**Tuning the maximum zone-centre phonon frequency without LO shift of Zn2TeSe (P3m1) by pressure**

The question here is which pressure gives Zn2TeSe (P3m1) a maximum zone-centre phonon frequency without LO shift of 328.67 cm⁻¹, within 1.00 cm⁻¹, and we settled it with Stillinger-Weber calculations in LAMMPS. Calculations are available only at 0, 2, 4, 6 and 8 GPa, so the answer is limited to these settings.

We started at 0 GPa, which gives 314.29 cm⁻¹. With the first run at an extreme setting giving too low a value, there was only one way to go, and 2 GPa was run next, giving 321.69 cm⁻¹. The last two runs, joined by a straight line, suggest roughly 3.9 GPa, and the nearest setting we could use, 4 GPa, yields 328.39 cm⁻¹. The result falls within the tolerance, so no further runs are needed. In total the search took three runs.